## Finding the biaxial strain in the (001) plane that gives TiTaVC3 (I4mm) a target in-plane stress

At which biaxial strain in the (001) plane does the in-plane stress of TiTaVC3 (I4mm) come to -5.6 GPa, within 1.0 GPa? Calculations with PET-OMat-S in UPET answer this. The data set covers -1.6, -0.8, +0.8 and +1.6 % and no intermediate settings.

A first calculation at +1.6 % yields 9.5 GPa.

It is known that more stretching needs more tensile stress. With the current value too high, the next setting is +0.8 %, and it gives 5.0 GPa.

The last two runs, joined by a straight line, point to about -1.08 %. The nearest setting available is -0.8 %, and it gives -5.5 GPa.

With the target of -5.6 GPa met within the tolerance, the search ends.